The search covers 12 crystals with the rock-salt structure. The goal is a volume per atom within 0.70 Å³ of 17.43 Å³, computed with PET-MAD-S 1.6+D3(BJ) in UPET for one candidate after another.

The candidates and their known mean atomic masses:

\begin{tabular}{lr}
\hline
candidate & mean atomic mass (u) \\
\hline
CaS & 36.1 \\
RbF & 52.2 \\
BaO & 76.7 \\
CaSe & 59.5 \\
AlN & 20.5 \\
MgO & 20.2 \\
NaH & 12.0 \\
MgTe & 76.0 \\
SrO & 51.8 \\
CaO & 28.0 \\
SrS & 59.8 \\
GaN & 41.9 \\
\hline
\end{tabular}

In earlier results on crystals with the rock-salt structure, the volume per atom was mostly larger for those with a higher mean atomic mass. This trend guides the choice. For MgTe, the first candidate, the calculated volume per atom is 25.73 Å³. Since the value exceeds the target, we pick SrO, with a lower mean atomic mass of 51.8 u. Its result is 17.01 Å³. This crystal is the one that was looked for, so the search ends after two runs.